Among 13 crystals of three elements, a crystal with a mean nearest-neighbour distance of 2.38 Å, within 0.03 Å, was sought. Candidates were calculated one after another with MS2 in VASP. The candidates and their known values of mean atomic mass were as follows.

| candidate | mean atomic mass (u) |
|---|---|
| CuBiCl4 (R-3m) | 69.1 |
| Cs2PtC2 (P-3m1) | 97.0 |
| Pt3Ru3W2 (P-6m2) | 157.0 |
| TaNbN2 (P-6m2) | 75.5 |
| Tl2SnCl6 (Fm-3m) | 82.2 |
| InPd6Sn (Fm-3m) | 109.0 |
| CsPbCl3 (cubic perovskite) | 89.3 |
| SrPd2As2 (I4/mmm) | 90.1 |
| LaAlO3 (cubic perovskite) | 42.8 |
| Na2NiF6 (Fm-3m) | 24.3 |
| YPbS2 (P4/mmm) | 90.1 |
| Ca3GeN (Pm-3m) | 41.4 |
| ScInN2 (R3m) | 46.9 |

Among crystals of three elements, a higher mean atomic mass had mostly gone with a larger mean nearest-neighbour distance in earlier results, and the candidates were chosen accordingly.

The first candidate was CsPbCl3, with a mean nearest-neighbour distance of 3.07 Å. The result exceeded the target, and Na2NiF6, whose mean atomic mass was 24.3 u, was chosen for its lower mean atomic mass. It gave 1.97 Å. A linear estimate from the last two results placed the target near a mean atomic mass of 48.5 u. The closest remaining candidate was ScInN2, at 46.9 u, which gave 2.12 Å. Following a straight line through the two latest results, the target lay at a mean atomic mass of about 86.1 u. Tl2SnCl6, at 82.2 u, was the nearest of those left and gave 2.68 Å. The linear estimate from the last two results pointed to a mean atomic mass of about 63.3 u, and CuBiCl4, whose mean atomic mass was 69.1 u, came closest of the remaining crystals. It gave 2.42 Å. After five runs, the search was closed with no crystal found. The guiding rule and the earlier results placed the mean atomic mass of the wanted crystal between 46.9 u and 69.1 u. No candidate left to try lay in this interval. The nearest value obtained was 2.42 Å, for CuBiCl4.